The mean nearest-neighbour distance of HfSi2Ge3N8 (Pm) is to reach 1.83 Å within 0.01 Å. The share of Ge replaced by Zr needed is found by calculations with PBE in VASP 6.6.1. Of all settings, only 0, 33.3, 66.7 and 100 % can be used for runs.

At 66.7 %: 1.86 Å.

The result is too high, but a single run does not give the direction. At 33.3 %: 1.83 Å.

The search is complete after two runs, as this result lies within tolerance.